Calculations with r2SCAN in VASP 6.6.1 are used to find, among 10 crystals that contain nickel, one whose bulk modulus equals 213 GPa within 5 GPa. One candidate is calculated at a time.

The volume per atom of each candidate is known from earlier calculations and is listed below.

```
candidate	structure	volume per atom (Å³)
MnNi6Sn	Fm-3m	11.97
Ni2SiGe3	Pn-3m	14.70
NiPt3Si8	Pm-3m	15.26
NiPt	P4/mmm	12.98
NiO	P4_2/mmc	9.69
NiS	P4_2/mmc	15.60
NiSe	P4_2/mmc	18.51
NiAu2Sn	P4/mmm	16.78
VNiSi	half-Heusler	13.47
Ni3Ru	Cu3Au type	11.28
```

For crystals that contain nickel, earlier results indicate that volume per atom and bulk modulus mostly move in opposite directions. Candidates with a larger volume per atom are therefore expected to have a lower bulk modulus.

1. The first candidate is MnNi6Sn, with a bulk modulus of 181 GPa.
2. Too low, so the search moves to a smaller volume per atom. NiO, with 9.69 Å³, gives 214 GPa.

The result is close enough to 213 GPa, so this is the crystal that was looked for. The search took two runs.